**Finding the biaxial strain in the (010) plane at which Ni7PdSi8 (Cm) has a given mean nearest-neighbour distance**

Exercise: at which biaxial strain in the (010) plane does the mean nearest-neighbour distance of Ni7PdSi8 (Cm) reach 2.3084 Å, within 0.0007 Å? We answer this with calculations using MACE-MPA-0 in MACE. Only the following settings can be computed: -1, 0, +1 and +2 %.

First, a run at 0 %. This gives 2.2988 Å. The value so far is too low. We know that stretching a crystal usually moves its atoms apart. So the next setting is +1 %, on the side this points to. It gives 2.3032 Å. A straight line through the last two runs reaches the target at about +2.2 %. The nearest setting available is +2 %. It gives 2.3088 Å. This is within the tolerance, so the search ends.